Finding the biaxial strain in the (100) plane that gives MnFe3 (P4/mmm) a chosen Fermi velocity

We want to find the biaxial strain in the (100) plane at which MnFe3 (P4/mmm) has a Fermi velocity of 2.546 ×10⁵ m/s, give or take 0.005 ×10⁵ m/s. The runs use PBEsol in VASP. Only the settings 0, +1, +2 and +3 % can be computed, and the search is restricted to these values.

At 0 %, the first calculation gives 2.504 ×10⁵ m/s. Since the first run, at the very edge of the range, fell short of the target, the search could only move one way. The run at +2 % followed and returned 2.575 ×10⁵ m/s.

A linear estimate from the last two runs puts the target near +1.2 %. We run at +1 %, the closest setting available, and get 2.544 ×10⁵ m/s. This is within the tolerance, so the search ends here.

The runs discussed above are listed in the table that follows, in the order they were performed.

| strain (%) | mean Fermi velocity (×10⁵ m/s) |
|---|---|
| 0 | 2.504 |
| 2 | 2.575 |
| 1 | 2.544 |